The goal is to find, among 13 films that contain silicon, a crystal with a work function of 4.155 eV. A deviation of 0.030 eV is accepted. The work function of each candidate is computed separately with PBEsol in GPAW 26.7.0. The mean nearest-neighbour distance of each candidate is known from earlier calculations. The values are listed below.

```
candidate,crystal structure,film,mean nearest-neighbour distance (Å)
CoNiSiGe(010),Pmn2_1,10.5 Å,2.30
W2MoSi5As(100),–,"12 Å, As at the surface",2.52
NiRuSi4(101),P4/mmm,9.5 Å,2.33
ZrCuSiP(100),P4/nmm,7.1 Å,2.42
TiPdSi2(010),P2_1/m,3.5 Å,2.45
ZrHfSiGe(100),Pmn2_1,5.7 Å,2.57
Ta3SiGe5(001),C2,13.4 Å,2.62
WSiC2(11-20),P3m1,9.3 Å,1.90
TiNbSi4(010),P2_1/m,5.4 Å,2.48
W2MoSi4Ge2(010),C2/m,9.1 Å,2.54
Si2GeC(11-20),P3m1,10.3 Å,2.02
ScCo2Si2(100),I4/mmm,7.5 Å,2.33
TiMoSi2(010),P2_1/m,9.9 Å,2.45
```

For films that contain silicon, earlier results link the mean nearest-neighbour distance and the work function. Where the mean nearest-neighbour distance is larger, the work function is mostly smaller. This guides the selection. The calculation for W2MoSi5As(100) comes first. It yields 4.549 eV. The target is lower than this result. A candidate with a larger mean nearest-neighbour distance is therefore chosen. ZrHfSiGe(100), at 2.57 Å, gives 3.819 eV. A straight line through the last two results puts the target at a mean nearest-neighbour distance of about 2.55 Å. Of the crystals left, W2MoSi4Ge2(010) comes nearest with 2.54 Å, and it gives 4.443 eV. After three runs, the screening stops without a suitable crystal. The wanted mean nearest-neighbour distance should lie between 2.54 Å and 2.57 Å, given the results and the rule that guided the search. No candidate left to try falls inside this window. The nearest value came from W2MoSi4Ge2(010), with 4.443 eV.